## Search over share of Pt replaced by Pd for a target volume per atom in CoNiPt2 (Cmmm)

The following runs, performed with PET-OMat-S in UPET, seek the share of Pt replaced by Pd that brings the volume per atom of CoNiPt2 (Cmmm) to 13.270 Å³, with a tolerance of 0.008 Å³. Calculations are available only at the following settings: 0, 25, 50, 75 and 100 %.

The first run, at 25 %, gives 13.334 Å³. This is above the target. Since a single run does not show which direction to take, a second run is made at 75 %. It gives 13.253 Å³. With the target enclosed by the runs at 25 % and 75 %, the following calculation is made at the intermediate setting 50 %, giving 13.293 Å³. The search ends without a setting that satisfies the tolerance. The results for 50 % and 75 %, which are adjacent among the available settings, bracket the target of 13.270 Å³, yet both fall outside the tolerance. The nearest result is 13.253 Å³, at 75 %. A straight line between the two points meets the target at approximately 64 %.